### Dependence of the in-plane stress of AlAgO2 (P6_3/mmc) on the biaxial strain in the (11-20) plane

Calculations with PBEsol, performed in the unnamed plane-wave code, are used to find the biaxial strain in the (11-20) plane at which AlAgO2 (P6_3/mmc) has an in-plane stress of -3.4 GPa, allowing a deviation of 0.6 GPa. Calculations are available only at the settings -1.5, -0.75, +0.75 and +1.5 %.

A first calculation at +0.75 % gives a value of 3.1 GPa. The value so far is too high. Since more stretching needs more tensile stress, the next run used -0.75 %, which gave -3.3 GPa. The result falls within the tolerance, which ends the search after two runs.